### A target maximum zone-centre phonon frequency without LO shift among crystals of the Cu3Au type

The task is to identify which of 9 crystals of the Cu3Au type reaches a maximum zone-centre phonon frequency without LO shift of 212.28 cm⁻¹ within 4.00 cm⁻¹. Calculations with PET-OMAD-S in UPET treat one candidate at a time.

The table below lists each candidate together with its mean atomic mass, which is known beforehand.

| candidate | mean atomic mass (u) |
|---|---|
| NbIr3 | 167.39 |
| ZnPt3 | 162.66 |
| NbCo3 | 67.43 |
| CaTl3 | 163.30 |
| ScAl3 | 31.48 |
| Ga3Rh | 78.02 |
| SrBi3 | 178.64 |
| NbRh3 | 100.41 |
| AgPt3 | 173.28 |

Among crystals of the Cu3Au type, a higher mean atomic mass mostly goes with a smaller value of maximum zone-centre phonon frequency without LO shift, according to earlier results. The search makes use of this.

Starting with NbCo3, the maximum zone-centre phonon frequency without LO shift is found to be 254.84 cm⁻¹. This result is too high, so the next candidate has a higher mean atomic mass: NbRh3, with 100.41 u. It gives 214.06 cm⁻¹. This is the crystal that was looked for, and the search ends.